Selecting a crystal by its longitudinal speed of sound from among crystals of space group C2/m

Which of the 13 crystals of space group C2/m reaches a longitudinal speed of sound of 4.10 km/s, within 0.10 km/s? The candidates are calculated in turn with PET-OMat-S, using UPET.

The following table gives the mean nearest-neighbour distance of the candidates, as obtained in earlier calculations.

| candidate | mean nearest-neighbour distance (Å) |
|---|---|
| Li2GaInO4 | 2.07 |
| FeCo4 | 2.47 |
| Ba5SeS4 | 3.23 |
| HfV3O8 | 1.94 |
| Mn2Fe2Co | 2.42 |
| TaMo3N2 | 2.12 |
| Fe6Co | 2.46 |
| Al5Cu3Ag2 | 2.51 |
| Al5Fe2Ni3 | 2.46 |
| YSc2AlN4 | 2.20 |
| Fe2Ni2Mo | 2.43 |
| Hf2WMoN4 | 2.22 |
| Zr3CN2 | 2.31 |

Among crystals of space group C2/m, a larger mean nearest-neighbour distance has mostly been found together with a lower longitudinal speed of sound in earlier results. The search makes use of this.

For FeCo4, taken first, the result is 5.63 km/s.

The result exceeds the target. The next candidate therefore has a larger mean nearest-neighbour distance: Al5Cu3Ag2 (2.51 Å), which gives 5.04 km/s.

The value is above the target, which points to a larger mean nearest-neighbour distance. Accordingly, Ba5SeS4 (mean nearest-neighbour distance 3.23 Å) is calculated and gives 4.06 km/s.

Since this is within the tolerance, this crystal is the one that was looked for.